## A target product of resistivity and mean free path among crystals that contain carbon

This search looks for a crystal with a product of resistivity and mean free path of 9.7 ×10⁻¹⁶ Ω m², within 0.2 ×10⁻¹⁶ Ω m², among 10 crystals that contain carbon. The product of resistivity and mean free path is calculated with PBE in VASP 6.6.1, one candidate at a time.

The table below gives the known volume per atom of each candidate. The values are taken from earlier calculations.

```
candidate  structure  volume per atom (Å³)
Zr2NbC3         Immm                 12.39
Zr2CN         P4/mmm                 12.60
HfMoC           P3m1                 14.19
HfTi2CN2        P3m1                 10.57
TaV2C3          Immm                  9.84
Ta2VC3          Immm                 10.60
Nb2VCN2         I4mm                 10.40
Zr3CN2          Immm                 12.46
TaC2          P6/mmm                  9.23
TiCrCN        P4/mmm                  9.44
```

For crystals that contain carbon, earlier results show a trend. Where the volume per atom is larger, the product of resistivity and mean free path is mostly larger. The choice of candidates follows this trend.

1. Candidate one is Zr2CN. It yields 11.5 ×10⁻¹⁶ Ω m².
2. The result lies above the target. The search moves to a smaller volume per atom. The next candidate is Zr2NbC3, with 12.39 Å³. It yields 12.8 ×10⁻¹⁶ Ω m².
3. For Zr2NbC3, the value went the wrong way. The volume per atom alone does not determine the result. The search goes on. Since the value is too high, the next crystal needs a smaller volume per atom. HfTi2CN2 has a volume per atom of 10.57 Å³. Its calculated value is 9.6 ×10⁻¹⁶ Ω m².

This crystal is the one that was looked for. The search ends here.